# Finding the biaxial strain in the (110) plane that gives Al3GaIn2P6 (P-4m2) a target minimum direct gap

I wanted to find the biaxial strain in the (110) plane at which the minimum direct gap of Al3GaIn2P6 (P-4m2) reaches 1.42 eV, within 0.01 eV, using optB88-vdW calculations in SIESTA. Structural relaxation was done separately, with PBEsol, before these runs. My runs are restricted to a fixed set of settings, namely -3, -2, -1 and 0 %.

Starting point: 0 %, result 1.67 eV.

I started at the end of the available range and got a value that was too high. That leaves only the settings on one side, and I continued with -1 %, which gave 1.60 eV.

A straight line through the last two runs reaches the target at about -3.6 %. The nearest available setting is -3 %, which gave 1.42 eV.

The result lies within the tolerance of the target, so no further runs are needed.